# Matching the maximum atomic spin moment to a target across crystals that contain boron

Among 13 crystals that contain boron, which reaches a maximum atomic spin moment of 1.88 μB to within 0.05 μB? VASP calculations with PBE, one candidate at a time, will tell. Relaxation of the structures had been done earlier, with PBEsol.

Earlier calculations give the following densities of states near the Fermi level for the candidates.

| candidate | DOS within 0.2 eV of the Fermi level (states/eV per atom) |
|---|---|
| Mn3BN3 (P4/mmm) | 0.6 |
| FeMoB2 (Pmc2_1) | 0.6 |
| CoNiB (Fmmm) | 0.8 |
| VMnB (Fmmm) | 0.9 |
| FeCoB2 (P2_1/m) | 0.6 |
| MnCoB2 (I-4m2) | 0.6 |
| FeCoB2 (I-4m2) | 0.5 |
| NbMnB (Fmmm) | 0.8 |
| CoPtB (Fmmm) | 1.0 |
| Al2FeB6 (C2/m) | 0.2 |
| TaMnB4 (R3m) | 0.4 |
| MnB (Pnma) | 0.5 |
| VBO3 (R-3c) | 0.4 |

Guide for the choice: in earlier results for crystals that contain boron, the maximum atomic spin moment was mostly smaller where the density of states near the Fermi level was higher. We start with VMnB and obtain 0.47 μB. The value falls short of the target, so the next candidate has a lower density of states near the Fermi level. VBO3, at 0.4 states/eV per atom, gives 1.91 μB. This crystal is the one sought, and the search ends here.